**Worked example: finding the share of Ir replaced by Rh at which Ir (fcc) reaches a chosen volume per atom**

Let us find the share of Ir replaced by Rh at which Ir (fcc) reaches a volume per atom of 14.041 Å³, to within 0.020 Å³. We try settings one at a time, calculating each with GPAW 26.7.0 at the PBEsol level. The available settings are limited to 0, 25, 50 and 75 %.

We start at 50 %. The result is 13.815 Å³. Too low so far. To see which way the value moves, we make a second run at 75 %, which gives 13.718 Å³. The direction was wrong, so the next setting is 25 %, on the other side. The result is 13.918 Å³. Since the last change went the right way but not far enough, the next setting is 0 %. It gives 14.027 Å³. We are within the tolerance now, and the search stops.

To keep track of the steps, the following table gives each run in turn, starting with the first.

| share replaced (%) | volume per atom (Å³) |
|---|---|
| 50 | 13.815 |
| 75 | 13.718 |
| 25 | 13.918 |
| 0 | 14.027 |